Among 10 crystals that contain zinc, one is sought whose band gap equals 0.639 eV to within 0.060 eV. Candidates are calculated one by one with PBEsol in GPAW 26.7.0 with local orbitals.

For all candidates, the mean atomic mass is known in advance. The values are as follows.

```json
[
  {"candidate": "ZnHgSeS", "structure": "P3m1", "mean atomic mass (u)": 94},
  {"candidate": "ZnCdHgTe3", "structure": "P3m1", "mean atomic mass (u)": 127},
  {"candidate": "ZnCdGeO4", "structure": "Pmc2_1", "mean atomic mass (u)": 45},
  {"candidate": "Zn3SeS2", "structure": "P3m1", "mean atomic mass (u)": 57},
  {"candidate": "Mn2ZnAu", "structure": "P4/mmm", "mean atomic mass (u)": 93},
  {"candidate": "HfZn2SiO6", "structure": "R3", "mean atomic mass (u)": 43},
  {"candidate": "ZnSnO2", "structure": "P2_1/m", "mean atomic mass (u)": 54},
  {"candidate": "ZnGeN2", "structure": "P2_1/c", "mean atomic mass (u)": 42},
  {"candidate": "ZnCd2Se3", "structure": "I-4m2", "mean atomic mass (u)": 88},
  {"candidate": "MgZnCd2Se4", "structure": "Pm", "mean atomic mass (u)": 79}
]
```

In earlier results for crystals that contain zinc, the mean atomic mass and the band gap mostly move in opposite directions: a higher mean atomic mass comes with a smaller band gap. The search uses this.

For the first candidate, ZnCdGeO4, the calculated band gap is 0.913 eV. A value above the target calls for a higher mean atomic mass. The choice is ZnSnO2, whose mean atomic mass is 54 u, and its result is 0.826 eV. A linear estimate places the target at a mean atomic mass of about 73 u. Among those not yet calculated, MgZnCd2Se4 comes closest with 79 u. It yields 1.050 eV. Contrary to the expected tendency, MgZnCd2Se4 lies further from the target than before. The mean atomic mass alone does not decide the outcome, and the search goes on. A value above the target calls for a higher mean atomic mass. The choice is Mn2ZnAu, whose mean atomic mass is 93 u, and its result is 0.000 eV. Joining the last two results by a straight line gives a mean atomic mass of about 84 u for the target. ZnCd2Se3, whose mean atomic mass is 88 u, is the nearest remaining choice and gives 0.645 eV. This crystal is the one sought, and the search ends.